The aim is to find which of 13 crystals that contain hafnium has a band gap of 2.8 eV, within 0.2 eV. The band gap is calculated for one candidate at a time with WC in Quantum ESPRESSO. Before the present calculations, each structure was relaxed with PBEsol.

Known values of mean atomic mass for all candidates are listed here.

| candidate | structure | mean atomic mass (u) |
|---|---|---|
| Zr3HfO8 | Amm2 | 48.3 |
| HfSiO4 | P2 | 45.1 |
| Hf3CN2 | Immm | 95.9 |
| Mg2HfSiO6 | Cc | 35.1 |
| ZrHfTiGeO8 | I-4 | 43.2 |
| HfSi2GeO8 | I-4m2 | 36.3 |
| HfVCN | R3m | 63.9 |
| ZrHfTi2O8 | C222 | 41.1 |
| NaLi7HfO6 | P1 | 23.1 |
| HfSi2SnO8 | I-4m2 | 40.1 |
| ZrHfSe4 | Cmmm | 97.6 |
| BaMgHfTiO6 | Pmmm | 48.4 |
| NaLaHf2O6 | I-42m | 61.5 |

The candidates are crystals that contain hafnium. For such crystals that contain hafnium, earlier results link a higher mean atomic mass with a smaller band gap in most cases. The choice relies on this link. The first calculation, for BaMgHfTiO6, yields a band gap of 2.2 eV. The result is too low, so the next candidate has a lower mean atomic mass: ZrHfTi2O8, at 41.1 u. It gives 2.3 eV. The value falls short of the target, so the search moves to a lower mean atomic mass. Mg2HfSiO6, at 35.1 u, gives 4.5 eV. On a linear estimate, the target corresponds to a mean atomic mass of about 39.7 u. Among the candidates not yet tried, HfSi2SnO8 is closest with 40.1 u. Its result is 2.8 eV. This is within the tolerance. The search ends after four runs with this crystal.